# Which of the crystals of four elements has the wanted band gap

Our search covers 14 crystals of four elements. The target is a band gap of 4.54 eV with a tolerance of 0.20 eV. Each step is one calculation with LDA in VASP. These results rest on structures relaxed with PBEsol, which is another method than the one used here. Each candidate comes with a known mean atomic mass, as listed here.

```
candidate,mean atomic mass (u)
BaLaBiI8 (C2),136.40
Cu2WSnO6 (R-3),52.56
LuYSi2O7 (C2),39.28
Sr2ZrNbO6 (Pmm2),45.54
YSc3In2N6 (C2/m),44.79
Zr6SiSnB (P-62c),78.33
Zr2HfTi2N5 (R-3m),52.67
RbCuAgBr4 (P4_2/mmc),82.36
RbYCdN2 (P222),62.96
Zr2HfSnO8 (Amm2),50.64
YAl2Cu3O6 (C2/m),35.79
ScAlSi2O7 (C2),21.83
SrCaTi2O6 (P4mm),31.94
NaLaHf2O6 (I-42m),61.49
```

For crystals of four elements, earlier results suggest a pattern. Where the mean atomic mass is higher, the band gap is mostly smaller. We let this guide the search. First in line is Cu2WSnO6. The calculated band gap is 0.65 eV. The value is below the target. We therefore choose SrCaTi2O6, which has a lower mean atomic mass of 31.94 u, and obtain 1.73 eV. Too low. To bring the value up, we move to a lower mean atomic mass. The next candidate is ScAlSi2O7 with 21.83 u, and it gives 4.62 eV. This crystal meets the target of 4.54 eV. The search took three runs.